At which pressure does the density of CdSiSbN (P3m1) come to 5.76 g/cm³, within 0.01 g/cm³? The question is addressed by calculations with PET-OMAD-S+D3(BJ), carried out in UPET 0.3.1. Runs can be carried out at 0, 0.5, 1 and 1.5 GPa, and at no other settings.

A first calculation is made at 0 GPa and gives 5.72 g/cm³. As the result is too low and pressure raises the density, the search moves to 1 GPa. That run gives 5.79 g/cm³.

The last two runs, joined by a straight line, point to roughly 0.57 GPa. Since 0.5 GPa is the nearest setting available, it is calculated next and gives 5.76 g/cm³. That value is acceptable, and the search is complete.